The question was which of 17 crystals of two elements had a minimum direct gap of 2.9 eV, within 0.3 eV. The minimum direct gap was calculated with r2SCAN in GPAW 26.7.0, one candidate at a time.

Previous calculations supplied the mean nearest-neighbour distance of all candidates, which are set out in the following table.

```json
[
  {"candidate": "MgF2", "structure": "Pa-3", "mean nearest-neighbour distance (Å)": 2.02},
  {"candidate": "CuBr", "structure": "zinc blende", "mean nearest-neighbour distance (Å)": 2.45},
  {"candidate": "ZnS", "structure": "zinc blende", "mean nearest-neighbour distance (Å)": 2.33},
  {"candidate": "Si11Ge", "structure": "C2", "mean nearest-neighbour distance (Å)": 2.36},
  {"candidate": "SnS", "structure": "Pnma", "mean nearest-neighbour distance (Å)": 2.63},
  {"candidate": "Ca2Ge", "structure": "antifluorite", "mean nearest-neighbour distance (Å)": 3.11},
  {"candidate": "ScF3", "structure": "P-3m1", "mean nearest-neighbour distance (Å)": 2.10},
  {"candidate": "Bi2O3", "structure": "P-3m1", "mean nearest-neighbour distance (Å)": 2.37},
  {"candidate": "Au2Se", "structure": "Pn-3m", "mean nearest-neighbour distance (Å)": 2.41},
  {"candidate": "RbO", "structure": "P6_3/mmc", "mean nearest-neighbour distance (Å)": 2.21},
  {"candidate": "InS", "structure": "I4/mcm", "mean nearest-neighbour distance (Å)": 2.69},
  {"candidate": "In3Ru", "structure": "P4_2/mnm", "mean nearest-neighbour distance (Å)": 2.67},
  {"candidate": "GeC", "structure": "wurtzite", "mean nearest-neighbour distance (Å)": 1.98},
  {"candidate": "SiGe", "structure": "P6_3mc", "mean nearest-neighbour distance (Å)": 2.40},
  {"candidate": "Mg2Pb", "structure": "antifluorite", "mean nearest-neighbour distance (Å)": 2.96},
  {"candidate": "CO2", "structure": "I-42d", "mean nearest-neighbour distance (Å)": 1.39},
  {"candidate": "SiO2", "structure": "P4_12_12", "mean nearest-neighbour distance (Å)": 1.62}
]
```

In choosing among the candidates, use was made of earlier results for crystals of two elements: those with a larger mean nearest-neighbour distance had mostly shown a smaller minimum direct gap.

The first candidate was Au2Se, whose minimum direct gap came out at 2.0 eV.

Too low a value led to RbO, whose mean nearest-neighbour distance of 2.21 Å was smaller. The calculation gave 2.9 eV.

This crystal matched the target, and the search was complete after two runs.